One of 13 crystals that contain indium is wanted with an effective hole mass of 0.165 mₑ, within 0.010 mₑ. Candidates are calculated one at a time with PBEsol, using the unnamed code. Each candidate's minimum direct gap has been calculated before, and those values are collected below.

| candidate | structure | minimum direct gap (eV) |
|---|---|---|
| YInCO | P6_3mc | 1.1 |
| Sc4InN5 | Immm | 0.7 |
| AlIn3N4 | Pm | 0.4 |
| Ga3In2P5 | R3m | 0.8 |
| YAl2InN4 | I-4m2 | 1.1 |
| LiIn2CuTe4 | I-4 | 0.6 |
| YSc8Ga2InN12 | C2/m | 0.4 |
| AlInP2 | Pmc2_1 | 1.6 |
| Sc2GaIn2N5 | Cm | 1.9 |
| Al5InSb6 | Pmm2 | 1.0 |
| CsInMoS4 | F-43m | 1.2 |
| In5AsP4 | Imm2 | 0.3 |
| LaInSe3 | Pnma | 0.9 |

Among crystals that contain indium, the minimum direct gap and the effective hole mass tend to rise together in earlier results, so a larger minimum direct gap points to a larger effective hole mass. This helps decide where to look.

The search starts with LaInSe3, which gives 0.347 mₑ. That is too high, so the next candidate should have a smaller minimum direct gap: AlIn3N4, with 0.4 eV. It gives 0.170 mₑ. That falls inside the tolerance, so this is the crystal the search set out to find.